I have 12 crystals that contain iodine to choose from and want one with a formation energy of -1.1220 eV/atom, within 0.0600 eV/atom. The formation energy is calculated with PBE in GPAW 26.7.0, candidate by candidate. From earlier calculations I already know the volume per atom of each candidate:

<table>
<tr><th>candidate</th><th>volume per atom (Å³)</th></tr>
<tr><td>Na2PtI6 (Fm-3m)</td><td>39.32</td></tr>
<tr><td>Cu2ICl (R-3m)</td><td>20.65</td></tr>
<tr><td>NaCaLaI6 (P312)</td><td>43.57</td></tr>
<tr><td>Rb2Sn2I3Cl3 (Pmmm)</td><td>42.23</td></tr>
<tr><td>K4AsI (I4/mmm)</td><td>45.16</td></tr>
<tr><td>Cs3ScI6 (Fm-3m)</td><td>55.62</td></tr>
<tr><td>KAgIBr (R3m)</td><td>33.82</td></tr>
<tr><td>Pb2IN (R-3m)</td><td>26.35</td></tr>
<tr><td>CuAg2TeS3I (Cm)</td><td>25.42</td></tr>
<tr><td>Rb2InAuI6 (Fm-3m)</td><td>42.44</td></tr>
<tr><td>CsCuI3 (P6_3/mmc)</td><td>38.95</td></tr>
<tr><td>Ba6SiGeI4 (Fdd2)</td><td>45.35</td></tr>
</table>

For crystals that contain iodine, earlier results suggest that the formation energy is mostly lower where the volume per atom is larger. I let this guide the search. First I calculate K4AsI, which gives -0.6255 eV/atom. That is too high, so I turn to a crystal with a larger volume per atom: Cs3ScI6, whose volume per atom is 55.62 Å³. It gives -1.5526 eV/atom. The value falls short of the target, so I move to Ba6SiGeI4, whose volume per atom of 45.35 Å³ is smaller. The calculation gives -1.2546 eV/atom. If the results so far and the search rule are right, the wanted crystal has a volume per atom between 45.16 Å³ and 45.35 Å³. I find no untried candidate in that range, so I end the search here. The closest I got was Ba6SiGeI4, at -1.2546 eV/atom, against a target of -1.1220 eV/atom.